Here we ask which of 10 crystals of two elements comes within 0.2 eV of a minimum direct gap of 1.1 eV. Calculations with LAK in VASP are run for one candidate after another.

Earlier calculations provide the formation energy of every candidate, as listed here.

| candidate | formation energy (eV/atom) |
|---|---|
| KF (rock salt) | -3.0312 |
| SiO2 (P6_422) | -3.0581 |
| B4C (R-3m) | -0.0807 |
| CaS (rock salt) | -2.4714 |
| TiO2 (P4_2/nmc) | -3.2655 |
| Si2Sn (Imm2) | 0.1604 |
| MoO3 (ReO3 type) | -2.0581 |
| Si3C5 (P-43m) | 0.1483 |
| RbI (rock salt) | -1.8569 |
| OsS2 (Pa-3) | -0.4434 |

Earlier results show that, for crystals of two elements, the minimum direct gap is mostly smaller where the formation energy is higher. This is the rule we use to pick candidates.

The first candidate is B4C, and its minimum direct gap comes out at 2.0 eV. The value lies above the target, so we turn to Si2Sn, whose formation energy of 0.1604 eV/atom is higher. It comes out at 1.2 eV. This crystal matches the target of 1.1 eV, so the search ends after two runs.